We next determine the strain along [010] under uniaxial stress that gives NiPtSi2 (Pmc2_1) a density of 9.318 g/cm³, within 0.006 g/cm³, through a series of PBE calculations in VASP. Runs are available at -2, -1, 0, +1 and +2 % and at no other settings.

The first run, at 0 %, gives 9.350 g/cm³. The value so far is too high. Since stretching a crystal usually lowers its density, the next run moved to +1 %, which gave 9.317 g/cm³. This meets the target of 9.318 g/cm³ within the tolerance, which concludes the search.